### Finding a target volume per atom within crystals of three elements

Using rev-vdW-DF2 in VASP 6.6.1, I calculate the volume per atom of 12 crystals of three elements one at a time until one gives 21.9 Å³ within 0.6 Å³.

For all candidates, the mean atomic mass is known in advance:

| candidate | mean atomic mass (u) |
|---|---|
| MnGe2Te4 (R3m) | 101.51 |
| GaInTe2 (I4/mcm) | 109.94 |
| ZnSn3O4 (R3m) | 60.69 |
| Cu3Se2S (P4/nmm) | 63.44 |
| AlBAs2 (Cmm2) | 46.91 |
| PbSeO3 (P2_1/m) | 66.83 |
| TiPtSe4 (C2/m) | 93.14 |
| SnPbCl4 (P2/m) | 77.95 |
| TaNbSi4 (P4/mmm) | 64.37 |
| Sc2Te2S (Cm) | 75.43 |
| WMoO4 (P-6m2) | 57.30 |
| Ga2PBr (R3m) | 62.58 |

In earlier results for crystals of three elements, the volume per atom mostly rises with the mean atomic mass, so a higher mean atomic mass points to a larger volume per atom. I picked candidates on that basis.

For WMoO4, the first candidate, I get 11.5 Å³. To bring the value up, I pick TiPtSe4, with a higher mean atomic mass (93.14 u), and get 21.8 Å³. With this result, the search is complete. This is the crystal I was after.